# Screening crystals of space group P2_1/m for band gap

Which of 8 crystals of space group P2_1/m has a band gap of 3.36 eV, to within 0.10 eV? The band gap is obtained candidate by candidate from RPBE calculations in SIESTA. Before these calculations, the structures had been relaxed using PBEsol. The following table gives the known mean atomic mass of every candidate.

```
candidate  mean atomic mass (u)
LaScO3                    46.37
PtIrSiGe                 122.00
PdPtSiGe                 100.55
Al2CuAu                   78.62
PtIrSi2                  110.87
GeSn2N4                   52.30
TaNbO5                    50.55
PbSO3                     57.45
```

In earlier work on crystals of space group P2_1/m, crystals with a higher mean atomic mass were mostly found to have a smaller band gap. The search uses this tendency to select candidates.

The first candidate is PtIrSiGe, with a band gap of 0.00 eV. The value lies below the target. The search therefore moves to PbSO3, with a lower mean atomic mass of 57.45 u, and obtains 3.42 eV. This crystal thus meets the target of 3.36 eV within the tolerance and ends the search after two runs.